Locating a target band gap for HfSi2O6 (C2) by scanning the biaxial strain in the (001) plane

At which biaxial strain in the (001) plane does HfSi2O6 (C2) attain a band gap of 6.739 eV, within 0.005 eV? HSE06@PBE calculations in GPAW 26.7.0 address this. Before the present calculations, each structure was relaxed with PBE. Within this study, simulations are restricted to -0.8, 0, +0.8 and +1.6 %.

Starting from +1.6 %, the result is 6.675 eV. Starting from the outermost setting produced a result that was too low. This leaves one side of the range, and 0 % is tried next, giving 6.742 eV. Since this matches the target of 6.739 eV within the tolerance, no further runs are needed. The interpolated setting for exactly 6.739 eV is about +0.072 %.